Which of 14 crystals that contain lead has a formation energy of -1.76 eV/atom within 0.10 eV/atom? To answer this, candidates were calculated one after another using PBE as implemented in the unnamed plane-wave code. The table below gives the volume per atom of each candidate, taken from earlier calculations.

| candidate | structure | volume per atom (Å³) |
|---|---|---|
| LiPbN | P4_2/mmc | 17.3 |
| TaPb2BiO6 | P4/mmm | 15.7 |
| VSnPbC | Pmm2 | 22.9 |
| BaSrRuPbO6 | I-4 | 15.0 |
| NbAlPb2O6 | I4mm | 12.4 |
| InTlPb2I6 | Amm2 | 43.3 |
| CaZrAg2Pb2 | P-62m | 24.3 |
| Si9Pb | R3m | 22.1 |
| Ba3HfPb2O9 | P4/mmm | 15.8 |
| Ca3PbF8 | P4/mmm | 14.9 |
| BaMnPbSb | Imm2 | 31.8 |
| Sn2Pb4TeSeS4 | Amm2 | 29.6 |
| SrSn2PbO6 | Fm-3m | 13.9 |
| SrZrTiPbO6 | I-4 | 13.3 |

For crystals that contain lead, earlier calculations indicate that the formation energy is mostly higher where the volume per atom is larger. This relation informed the order in which candidates were examined.

The calculation for Si9Pb, the first candidate, gives 0.16 eV/atom. Being above the target, this result points to a smaller volume per atom. NbAlPb2O6, with 12.4 Å³, was therefore calculated next and gives -2.12 eV/atom. Joining the last two points by a straight line suggests a volume per atom of roughly 13.9 Å³. We therefore calculated SrSn2PbO6 (13.9 Å³), the closest of those left, obtaining -1.74 eV/atom. This is the crystal sought, identified after three runs.